### Mean nearest-neighbour distance of NbAlO4 (C2/m) as a function of biaxial strain in the (001) plane

Calculations with PBE in the unnamed plane-wave code are used to find the biaxial strain in the (001) plane at which the mean nearest-neighbour distance of NbAlO4 (C2/m) comes to 1.8535 Å, allowing a deviation of 0.0030 Å. It should be understood that results can be obtained solely at -4.5, -3, -1.5 and 0 %.

The first run, at 0 %, gives 1.8745 Å. The next run uses -3 % and gives 1.8365 Å. This setting was chosen because the value so far was too high, and stretching a crystal usually moves its atoms apart. A straight line through the last two runs reaches the target at about -1.7 %. The nearest available setting is -1.5 %, which gives 1.8553 Å. This result agrees with the target of 1.8535 Å within the tolerance, and the search ends after three runs.